Among 10 crystals of 5 elements, the search is for one with a minimum direct gap of 2.433 eV within 0.070 eV, using PBEsol calculations in Quantum ESPRESSO, one candidate at a time. Listed below is the volume per atom of every candidate, as obtained in earlier calculations.

| candidate | volume per atom (Å³) |
|---|---|
| NaLiMoSnO6 (R3) | 11.169 |
| Al3GaIn2As3P3 (Cm) | 23.133 |
| CsPbHCO3 (P-6m2) | 17.462 |
| AlGaIn2S5O (Cm) | 18.885 |
| Ba3VGa3Si2O14 (P321) | 13.668 |
| SrTiSnPbO6 (P4/mmm) | 12.702 |
| NaLiZrMoO6 (R3) | 11.657 |
| BaNa2MgP2O8 (P-3m1) | 12.220 |
| BaNaTiBiO6 (F-43m) | 13.245 |
| LaYScBiO6 (Pm) | 15.105 |

Earlier results for crystals of 5 elements show that those with a larger volume per atom mostly have a smaller minimum direct gap, and this guides the choice.

For CsPbHCO3, the first candidate, the minimum direct gap comes out as 1.141 eV.

With the result too low, Ba3VGa3Si2O14 is chosen for its smaller volume per atom of 13.668 Å³. It yields 2.003 eV.

The last two results, joined by a straight line, point to a volume per atom near 11.775 Å³. Next is NaLiZrMoO6, whose volume per atom of 11.657 Å³ is closest, and it gives 2.463 eV.

With this result, the crystal sought has been found.